Problem: find the pressure for which the mean nearest-neighbour distance of Li3P (P6_3/mmc) equals 2.3711 Å within a tolerance of 0.0090 Å. Calculations use PBEsol in GPAW. Consider only 0, 3, 6, 9 and 12 GPa, since runs at any other setting are not possible here.

Start with 0 GPa. The result is 2.4754 Å.

The value so far is too high. Since pressure usually brings the atoms closer together, the next setting is 3 GPa. It gives 2.4173 Å.

The line through the two most recent results meets the target at roughly 5.4 GPa. Rounded to an available setting, this is 6 GPa, giving 2.3710 Å.

The value is accepted. In total, three runs were made.